## Adjusting share of Ni replaced by Pd to reach a target density for CoNi3Si2Ge2 (Pm)

Question: at which share of Ni replaced by Pd does the density of CoNi3Si2Ge2 (Pm) reach 7.43 g/cm³, within 0.05 g/cm³? Answered with PBE calculations in VASP. Only the settings 0, 33.3, 66.7 and 100 % are open for runs.

First run at 66.7 %: 7.70 g/cm³.

The value is above the target, and the direction is not yet known. Second run at 33.3 % gives 7.40 g/cm³. This meets the target within the tolerance, and no further runs are needed.